**Selection from crystals of three elements by band gap**

Candidates: 14 crystals of three elements. Target: a band gap of 2.7 eV, within 0.1 eV. Method PBE+D3(BJ), code Quantum ESPRESSO 7.5, one candidate per run. All calculations start from structures previously relaxed with PBEsol.

Known values of mean atomic mass for the candidates:

| candidate | structure | mean atomic mass (u) |
|---|---|---|
| LiCd2Ag3 | P-3m1 | 92.56 |
| Na3PS4 | P-42_1c | 28.52 |
| In4Ag3Sb | Pm | 113.08 |
| SnPI | Cm | 92.19 |
| Cu2TeSe | P3m1 | 83.42 |
| AlBAs2 | P3m1 | 46.91 |
| Cs2SnBr6 | Fm-3m | 95.99 |
| Al2AsP | Pmn2_1 | 39.96 |
| SiGeO4 | Cmmm | 27.45 |
| Cs2HgS2 | Pbam | 106.11 |
| RbNaO | P4/nmm | 41.49 |
| LaMg2Ge2 | P-3m1 | 66.56 |
| MgZnTe2 | R3m | 86.22 |
| Al4As3P | Pmm2 | 45.46 |

Trend from earlier results, limited to crystals of three elements: higher mean atomic mass, mostly smaller band gap. Candidates are picked accordingly. The first candidate is Al2AsP, with a calculated band gap of 1.7 eV. The value is below the target, so SiGeO4 comes next. Its mean atomic mass, 27.45 u, is lower, and its result is 3.1 eV. Linear estimate: mean atomic mass about 31.02 u. Nearest remaining candidate: Na3PS4, at 28.52 u. Result: 2.2 eV. The search stops here with no match. For the mean atomic mass, the results so far and the search rule give a range of 27.45 u to 28.52 u, which contains no untried candidate. In total, three runs were made, and the closest was SiGeO4 with 3.1 eV.